Among 10 crystals that contain arsenic, we search for one with a band gap of 0.556 eV, within 0.050 eV, calculating each candidate in turn with HSE06 in the unnamed plane-wave code. All calculations start from crystal structures that rVV10 has already relaxed. We already know the mean atomic mass for all candidates. Here are the values.

```
candidate	structure	mean atomic mass (u)
PbAs2Te2S2	R-3m	96.6
B3AsN2	P6_3/mmc	22.6
PbAs2Te2O2	R-3m	92.0
Ge2As2Te5	P3m1	103.7
InPbAsI2	P-6m2	130.1
AlBAs2	C2/m	46.9
LuPbAsI2	P-6m2	142.2
B2AsN	Imm2	27.6
YPbAsI2	P-6m2	125.0
ScPbAsI2	P-6m2	116.2
```

For crystals that contain arsenic, earlier results link the two properties: where the mean atomic mass is higher, the band gap is mostly larger too. That pattern steers the search. The first candidate is LuPbAsI2, and its band gap comes out at 1.330 eV. To bring the value down, we try PbAs2Te2O2, with a mean atomic mass of 92.0 u, which is lower. It returns 0.993 eV. On a straight line, the target sits at a mean atomic mass around 26.9 u. We pick B2AsN, whose mean atomic mass of 27.6 u comes closest, and obtain 0.000 eV. The result falls short. The next candidate, AlBAs2, has a higher mean atomic mass of 46.9 u and yields 0.000 eV. Here the trail runs out. To reach 0.556 eV, the crystal should have a mean atomic mass between 46.9 u and 92.0 u, judging by the results so far and the rule that steers the search. None of the remaining candidates lies in that range. The nearest result comes from PbAs2Te2O2, which reaches 0.993 eV.